The aim here is to find at which thickness of a film with (101) faces the minimum direct gap of NaGaTe2 (I4/mcm) comes to 1.21 eV, within 0.02 eV. I answer this with PBEsol calculations in GPAW. Calculations can be carried out only at the following settings: 7.8, 10.4, 13 and 15.5 Å.

I started the search at 13 Å, which gave 0.92 eV.
With the result below the target and no direction yet known, I tried 7.8 Å next, which gave 1.22 eV.
This lies within the tolerance around the target of 1.21 eV, so I ended the search after two runs.